### GaAlP2 (Pmn2_1) with the biaxial strain in the (001) plane varied to match a required volume per atom

Task: find the biaxial strain in the (001) plane that gave GaAlP2 (Pmn2_1) a volume per atom of 20.77 Å³, to within 0.07 Å³. The calculations were done with PBE in GPAW. Only -3, -1.5, 0, +1.5 and +3 % were open to calculation, so the answer had to be chosen from among these values.

Starting at 0 %, we found 21.11 Å³.

The result so far was too high. Since stretching a crystal usually gives it more volume, the next run used -1.5 %, which gave 20.77 Å³. The value was within the tolerance of the target, which ended the search.